Calculations with PET-OMAD-S in UPET 0.3.1 are used to determine the pressure at which the mean nearest-neighbour distance of Ta3NbCN3 (Cm) equals 2.002 Å, within 0.001 Å. The settings at which a calculation may be performed are restricted to 0, 3, 6 and 12 GPa.

The search is begun at 0 GPa, where 2.016 Å is found. It is known that pressure usually brings the atoms closer together. With the current value too high, the setting is therefore moved to 6 GPa, and 2.002 Å is obtained. The result agrees with the target within the tolerance, so the search is stopped after two runs.